Objective: identify which of 10 crystals of two elements has a density of 5.7 g/cm³, within 0.3 g/cm³. The density is calculated for one candidate at a time with r2SCAN in ABACUS.

The mean atomic mass of each candidate is already known and is listed below.

| candidate | mean atomic mass (u) |
|---|---|
| SnSe2 (CdI2 type) | 92 |
| ZnS (wurtzite) | 49 |
| HfO2 (fluorite) | 70 |
| GaAs (zinc blende) | 72 |
| CaCl2 (Pnnm) | 37 |
| HfN (rock salt) | 96 |
| MnSe (zinc blende) | 67 |
| PbS (rock salt) | 120 |
| InAs (zinc blende) | 95 |
| PtSe2 (CdI2 type) | 118 |

Earlier results for crystals of two elements show that those with a higher mean atomic mass mostly have a higher density. This guides the choice of candidates.

Run 1, ZnS: 4.1 g/cm³.

Since the value falls short of the target, the search moves to a higher mean atomic mass. MnSe, at 67 u, gives 4.2 g/cm³.

The value is too low. GaAs, with its higher mean atomic mass of 72 u, is calculated next and yields 5.3 g/cm³.

Below target. Selecting a higher mean atomic mass: SnSe2, mean atomic mass 92 u, result 5.5 g/cm³.

The result agrees with the target of 5.7 g/cm³ within the tolerance. This crystal is therefore the one sought, found after four runs.